Among 8 films that contain indium, one is sought whose ionisation energy equals 5.785 eV to within 0.050 eV. Candidates are calculated in turn with LDA, using CP2K. Structural relaxation preceded these calculations and was carried out with r2SCAN.

Earlier calculations provide the band gap for every candidate. These values are given in the following table.

```
candidate          crystal structure    film  band gap (eV)
Al2GaInSbAs3(010)                 Cm   6.2 Å           0.34
InAgS2(010)                   Pna2_1   8.2 Å           1.17
InAgSe2(110)                   I-42d   8.6 Å           1.01
GaInF6(11-20)                    R-3  10.3 Å           3.11
Ga2InP3(110)                  Cmc2_1   3.9 Å           2.11
GaInAsN(11-20)                   R3m   7.2 Å           0.27
CuInS2(110)                    I-42d   7.8 Å           0.69
YSc2InN4(100)                 I4/mmm   4.6 Å           1.17
```

Earlier results for films that contain indium show that those with a larger band gap mostly have a higher ionisation energy. This guides the choice of candidates. The first candidate is GaInAsN(11-20), for which the ionisation energy comes out as 4.786 eV. This is too low, so a crystal with a larger band gap is taken next: CuInS2(110), whose band gap is 0.69 eV. It gives 5.294 eV. Since the value is too low, InAgSe2(110) is calculated next, its band gap (1.01 eV) being larger. The result is 5.774 eV. This crystal is the one sought, and the search concludes after three runs.